We want the biaxial strain in its plane at which NbSeS (single layer) has a mean nearest-neighbour distance of 2.543 Å, give or take 0.001 Å. I used PW91 in VASP to find it. Any run would have to use one of 0, +1, +2 and +3 %.

Starting at 0 %, I got 2.536 Å.

Right now the value is too low. Since stretching a crystal usually moves its atoms apart, I moved to +2 %. The value there is 2.552 Å.

From the last two runs, a linear estimate gives about +0.9 %. The closest available choice is +1 %. The result there is 2.544 Å.

At +1 % I get 2.544 Å, which is within tolerance. That ends the search after three runs.